The question for this part of the work was which of 9 crystals of space group Fmm2 reaches a band gap of 0.59 eV, within 0.02 eV. We answered it with PBE calculations in GPAW, one candidate after another. Previous calculations provide the volume per atom for all candidates, which are summarised in the table that follows.

| candidate | volume per atom (Å³) |
|---|---|
| Cs2SnI3Br3 | 44.426 |
| Cu3AsP2Cl2 | 20.786 |
| W3Si4Ge2 | 14.275 |
| K2Au2I3F3 | 36.370 |
| K2Au2I3Cl3 | 38.022 |
| K2Au2I3Br3 | 40.214 |
| MnFe2NiB2 | 9.097 |
| KNaPdF4 | 16.799 |
| Mg2Zn2TeSe3 | 26.732 |

Among crystals of space group Fmm2, a larger volume per atom has generally gone together with a larger band gap in earlier results, so the search was steered accordingly.

Our starting point was KNaPdF4, for which the calculation gave 0.00 eV.

With the value below the target, we moved to K2Au2I3F3, whose volume per atom of 36.370 Å³ is larger, and found 0.35 eV.

This is too low, so we turned next to a crystal with a larger volume per atom, namely Cs2SnI3Br3, whose volume per atom is 44.426 Å³. It gave 0.58 eV.

With this result the sought crystal had been found, and no further candidates were examined.